Which of 13 crystals of space group Cm has a longitudinal speed of sound of 6.2 km/s, within 0.1 km/s? Candidates are calculated one at a time with SevenNet-l3i5 in SevenNet. Known values of mean atomic mass for each candidate are given in the table.

```
candidate      mean atomic mass (u)
Al4InSb5                       83.2
LaScTa2O8                      56.1
AlGa5AsN5                      43.4
Al2GaIn5As2P6                  64.6
La4B2NO4                       59.6
Sc2GaInS6                      46.7
Si5Ge6Sn                       57.9
Na4SiGeSO5                     25.4
TaNbP2                         84.0
MgZnAl4O8                      23.3
Mg2Cd3Te4Se                    97.5
In5BN6                         55.7
Mg2ZnSi2GeP6                   35.7
```

Among crystals of space group Cm, a higher mean atomic mass has mostly gone together with a lower longitudinal speed of sound in earlier results, and the choice was made accordingly.

Si5Ge6Sn is calculated first. Its longitudinal speed of sound is 5.2 km/s. Because the result is too low, AlGa5AsN5 is calculated next, as its mean atomic mass of 43.4 u is lower. It gives 6.2 km/s. The search ends here, as this crystal fits the target. In total, two runs were made.